This search looks for the strain along [110] under uniaxial stress that brings the volume per atom of ZnSe (zinc blende) to 23.050 Å³. A deviation of up to 0.020 Å³ is accepted. All runs use PET-OMat-S+D3(BJ) in UPET. The set of possible settings was limited to 0, +1.5, +3 and +4.5 %.

The first run, at +3 %, gives 22.924 Å³. The result so far is too low. It is known that stretching a crystal usually gives it more volume. The next run therefore uses +4.5 %. It gives 23.037 Å³. This is close enough to the target value of 23.050 Å³. The search therefore ends.